We want the band gap of Ba2SrCaTi4O12 (I4/mmm) to be 4.129 eV, within 0.003 eV, and vary the biaxial strain in the (110) plane to get there. The calculations use PBE0 in the unnamed plane-wave code. These values rest on structures relaxed earlier with LDA. Only the following settings can be run: -2, -1, 0, +1 and +2 %.

A first calculation at 0 % gives 4.121 eV. Too low. One run alone does not tell which way to move, so a second run follows at −1 %, giving 4.130 eV. With this, the target 4.129 eV is met within the tolerance. The search is complete. For exactly 4.129 eV, interpolation between the runs suggests a setting of about −0.89 %.